We look for the biaxial strain in the (0001) plane at which Si3Ge3N8 (P-6) has a volume per atom of 11.25 Å³. A deviation of up to 0.03 Å³ is accepted. The calculations use PET-OMat-S in UPET. We can run calculations at the following settings only: -3, -2, -1 and 0 %.

The first setting tried is −1 %. The calculation gives 11.42 Å³. The current value is too high. From physics, stretching a crystal usually gives it more volume. The search therefore moves to −2 %. This run gives 11.25 Å³. That meets the target of 11.25 Å³. No further runs are needed.